The question is which thickness of a film with (100) faces brings the ionisation energy of LiGaS2 (Pmn2_1) to 6.85 eV, within 0.01 eV. Calculations with HSE06@PBE in GPAW 26.7.0 answer it. All crystal structures come from a prior relaxation with PBEsol. Runs are available only at 5.7, 9.5, 13.3 and 17.1 Å.

Starting at 17.1 Å, the calculation gives 6.72 eV.

The first run used the setting at one end of the range, and its value came out too low. That leaves only the settings on one side, so 13.3 Å is tried next. It gives 6.78 eV.

The value moved toward the target without reaching it, so the next run goes further, to 9.5 Å. It gives 6.85 eV.

The target is 6.85 eV, and this result is within tolerance. The search ends after three runs.